Which of 17 crystals that contain oxygen reaches a band gap of 3.700 eV, within 0.100 eV? To answer this, I computed the band gap of one candidate at a time with PBE in VASP.

Earlier calculations provide the formation energy for each of the candidates. These values are collected in the table below.

| candidate | structure | formation energy (eV/atom) |
|---|---|---|
| Li2TaNbO6 | Cm | -2.5931 |
| MgV2SnO8 | Amm2 | -1.9750 |
| BaRuSnPbO6 | I-4 | -1.5168 |
| VRuO4 | P-42_1m | -1.7357 |
| LiNiO2 | I4_1/amd | -1.3032 |
| Zn2GeO3 | P6_3mc | -1.1633 |
| Al2SiGeO7 | Cm | -2.5347 |
| Ba3SrZr4O12 | Im-3m | -3.2883 |
| SrCaHf2O6 | Cmmm | -3.3683 |
| Mn2SO | R-3m | -0.8677 |
| Ba4SrO5 | I4/mmm | -2.5123 |
| TiSnS2O2 | Cmmm | -1.3280 |
| BaBiO3 | C2/m | -1.8437 |
| HfTi2VO8 | Pmmm | -2.9353 |
| Al2In2CdHgO8 | Pm | -1.7453 |
| W3SeO12 | Pmmm | -1.5755 |
| CeO2 | rutile | -3.3523 |

I chose candidates using a trend seen in earlier results for crystals that contain oxygen: those with a higher formation energy mostly have a smaller band gap. I started the search with LiNiO2, whose band gap came out as 0.000 eV. With the result too low, I selected SrCaHf2O6, which has a lower formation energy of -3.3683 eV/atom. It yielded 3.665 eV. With this result inside the tolerance, I identified this crystal as the one sought.